Search over pressure for a target lattice parameter a in Ta2NbVO10 (Amm2)

The aim is to find the pressure that brings the lattice parameter a of Ta2NbVO10 (Amm2) to 6.85 Å, within 0.03 Å. We answer this with MACE-MPA-0 in MACE. The available settings are limited to 0, 5, 10, 15 and 20 GPa.

We start at 0 GPa and obtain 7.16 Å.

The current value is too high. Since pressure usually shortens the lattice parameters, the next run uses 5 GPa and gives 7.00 Å.

From a straight line through the two most recent runs, the target lies at roughly 9.7 GPa. At 10 GPa, the closest available setting, we find 6.86 Å.

This lies within the tolerance of the target, and the search ends here.